# Screening of crystals that contain tin by minimum direct gap

Among 12 crystals that contain tin, the aim is to find one whose minimum direct gap equals 0.43 eV to within 0.10 eV. Candidates are calculated one after another with PBE in VASP 6.6.1.

The formation energy of the candidates, as obtained in earlier calculations, is summarised in the following table.

```
candidate,formation energy (eV/atom)
Si2GeSnO8 (R3m),-2.04
Ca2SnO4 (Pbam),-2.49
MgCd2SnO4 (Pmm2),-1.43
SrSnSe3 (Pnma),-0.93
K2SnBr6 (P4/mnc),-1.28
Cs4SnPbSe6 (Cm),-0.87
HfSi2SnO8 (Cmmm),-2.45
CaSc2SnO6 (R-3),-2.82
Ba3Ti2SnO9 (Pmm2),-2.79
Ti2SnPbO6 (P4/mmm),-2.25
CaSnO3 (cubic perovskite),-2.10
HfSnS4 (I4_1/a),-0.81
```

Within crystals that contain tin, earlier results link a higher formation energy to a smaller value of minimum direct gap in most cases. The candidates are chosen accordingly.

The search starts with K2SnBr6, whose minimum direct gap comes out as 1.57 eV. Because the result is too high, HfSnS4 is calculated next. Its formation energy of −0.81 eV/atom is higher, and it yields 0.52 eV. This crystal fulfils the condition, which concludes the search.